The task here is to pick out, from 12 crystals that contain selenium, one with a band gap of 3.61 eV to within 0.10 eV. The band gap is calculated one crystal after another, using PBE+D3(BJ) in GPAW. The crystal structures were relaxed with LDA beforehand.

Here is the known mean atomic mass for every candidate:

| candidate | mean atomic mass (u) |
|---|---|
| InSbSe2 (I4/mcm) | 98.6 |
| LiAsSe2 (Cm) | 60.0 |
| Hg4TeSe2S (Amm2) | 140.0 |
| Na2SeO4 (Fddd) | 27.0 |
| ZnCdSe2 (R3m) | 83.9 |
| BeSe (zinc blende) | 44.0 |
| AlCu2BSe4 (I-4) | 60.1 |
| LiPSe2 (Cm) | 49.0 |
| CuBSe2 (I-42d) | 58.1 |
| Mg4TeSe2S (Amm2) | 51.9 |
| BiSeI (Pnma) | 138.3 |
| LiBiSe2 (P4mm) | 93.5 |

Among crystals that contain selenium, a higher mean atomic mass has mostly gone with a smaller band gap in earlier results, so the search uses that as a guide.

I started with InSbSe2, which gives a band gap of 0.00 eV. That's too low, so next is a crystal with a lower mean atomic mass: Na2SeO4, at 27.0 u. It gives 3.79 eV. Too high. Going to a higher mean atomic mass, I picked BeSe (44.0 u), which gives 3.65 eV. That matches the target of 3.61 eV, and the search is done after three runs.